The task: find the pressure at which Mo4Te5Se3 (Pm) has a mean nearest-neighbour distance of 2.6393 Å, to within 0.0020 Å. We compute with rev-vdW-DF2 in VASP 6.6.1. Runs are possible at 0, 2, 4 and 8 GPa, and at no other setting.

The first run, at 0 GPa, gives 2.6552 Å. The current result is too high. We use the fact that pressure usually brings the atoms closer together and choose 2 GPa as the next setting. This run gives 2.6452 Å. The last two runs, joined by a straight line, reach the target near 3.2 GPa. The run at 4 GPa, the nearest setting, returns 2.6359 Å. Neither 2 GPa nor 4 GPa gives a result within the tolerance, although the target 2.6393 Å lies between them and no setting exists in between. The best available choice is 4 GPa, with 2.6359 Å. A linear estimate puts the target near 3.3 GPa.

The table lists every run described above, in the order in which we make them.

| pressure (GPa) | mean nearest-neighbour distance (Å) |
|---|---|
| 0 | 2.6552 |
| 2 | 2.6452 |
| 4 | 2.6359 |